Among 9 crystals of space group P6_3/mmc that contain bismuth, a crystal with a maximum zone-centre phonon frequency without LO shift of 199.0 cm⁻¹ within 20.0 cm⁻¹ is sought. The maximum zone-centre phonon frequency without LO shift is calculated for one candidate at a time, with PBEsol in VASP 6.6.1. For each candidate, the mean nearest-neighbour distance has been obtained in earlier calculations. The values are as follows.

| candidate | mean nearest-neighbour distance (Å) |
|---|---|
| K3Bi | 3.569 |
| Na3Bi | 3.161 |
| BaLiBi | 3.130 |
| SrAl2Bi2 | 2.825 |
| GaBiO3 | 2.017 |
| AgBiO2 | 2.121 |
| AlBiO3 | 1.966 |
| BaAgBi | 3.109 |
| NaBeBi | 2.762 |

Earlier results for crystals of space group P6_3/mmc that contain bismuth show that those with a larger mean nearest-neighbour distance mostly have a lower maximum zone-centre phonon frequency without LO shift. For crystals of space group P6_3/mmc that contain bismuth, this is used to guide the choice.

The search starts with GaBiO3, which gives 675.4 cm⁻¹. With the result too high, BaLiBi is calculated next, as its mean nearest-neighbour distance of 3.130 Å is larger. The value obtained is 318.9 cm⁻¹. From a straight line through the two most recent points, a mean nearest-neighbour distance of about 3.504 Å is expected to meet the target. Among those left, K3Bi (3.569 Å) is nearest, and its result is 124.5 cm⁻¹. A smaller mean nearest-neighbour distance is sought because the last value is too low. The candidate Na3Bi (3.161 Å) is taken and gives 185.1 cm⁻¹. This result is close enough to 199.0 cm⁻¹, and the crystal is taken as the one sought. In total, four runs were made.